### Matching a wanted mean nearest-neighbour distance across crystals that contain chromium

Which of 11 crystals that contain chromium has a mean nearest-neighbour distance of 2.541 Å, within 0.030 Å? We calculate the mean nearest-neighbour distance for one candidate at a time, with PBEsol in VASP. For all candidates the mean atomic mass is known in advance. Here it is:

| candidate | mean atomic mass (u) |
|---|---|
| CaLa2CrO6 (R-3) | 47 |
| CrCo (P4/mmm) | 55 |
| TiCrN2 (P4/mmm) | 32 |
| TaCrN2 (Pmm2) | 65 |
| Zr10CrSb5 (I422) | 98 |
| Ta2CrCN2 (Imm2) | 76 |
| KCrAs2O7 (C2) | 32 |
| Cr5Mo3 (P4/mmm) | 68 |
| HfCrAs4 (Cm) | 88 |
| VCr2O6 (P-42_1m) | 28 |
| NbCr4N5 (Immm) | 37 |

The choice follows a trend from earlier results for crystals that contain chromium: a higher mean atomic mass mostly comes with a larger mean nearest-neighbour distance.

Candidate one is TaCrN2. The calculation gives 2.111 Å.

This is too low. So we pick a crystal with a higher mean atomic mass: Zr10CrSb5, with 98 u. It gives 2.827 Å.

A straight line through the two latest results points to a mean atomic mass near 85 u. The remaining candidate closest to this is HfCrAs4 (88 u). The calculation yields 2.554 Å.

This crystal fits the target of 2.541 Å. We end the search here.